**Finding a crystal with a given effective electron mass among crystals that contain germanium**

Aim of this series: pick out, from 13 crystals that contain germanium, a crystal with an effective electron mass of 0.436 mₑ within 0.020 mₑ, calculating one candidate at a time with r2SCAN in VASP. Known from previous calculations, the band gap of the candidates was as follows.

```
candidate   structure  band gap (eV)
Ge3SnO8          P2/m            2.0
MgGeN2            R3m            0.6
Si13Ge             R3            0.8
ZrSiGeSnO8      I-4m2            3.6
ZnGeO2           Cmmm            0.7
Rb8SiGeO8          P1            3.0
ZrGeO4          I-4m2            3.6
Ge5Te4S            Cm            0.6
ZrGe3Sn2O9       Cmmm            2.0
LuYSiGeO7          P1            5.0
CdSiGeSnO7         P1            3.0
ZnCu2GeS4        Aem2            0.7
SiGeSn2O8        Immm            2.3
```

Among crystals that contain germanium, a larger band gap had mostly gone with a larger effective electron mass in earlier results. The search was steered by this. The search began with ZnCu2GeS4. Result: 0.177 mₑ. The last result was below the target. Next was Rb8SiGeO8, chosen for its larger band gap of 3.0 eV, and it gave 0.425 mₑ. That matched the target of 0.436 mₑ within the tolerance, and the search among crystals stopped here.